# Searching crystals of space group P4/mmm for a wanted shear modulus

Sought is a crystal among 10 crystals of space group P4/mmm whose shear modulus lies within 4.00 GPa of 30.13 GPa. Calculations use SevenNet-0 in SevenNet, one candidate after another.

Given data: the mean nearest-neighbour distance of every candidate, taken from earlier calculations.

```
candidate	mean nearest-neighbour distance (Å)
WTeO6	1.92
Ti2CN	2.14
TaCo2Ag	2.65
Hg2TeSe	2.99
AlRu2Si	2.55
Cd2TeSe	2.98
MnNi	2.53
Sr2RuSnO6	2.18
Zn2TeSe	2.79
MnFeNi6	2.51
```

Since earlier results for crystals of space group P4/mmm mostly pair a larger mean nearest-neighbour distance with a lower shear modulus, this trend directs the search.

For TaCo2Ag, the first candidate, the calculation gives 42.37 GPa.

Above the target: a larger mean nearest-neighbour distance is needed, and Zn2TeSe, at 2.79 Å, gives 26.74 GPa.

That matches the target of 30.13 GPa, and the search stops after two runs.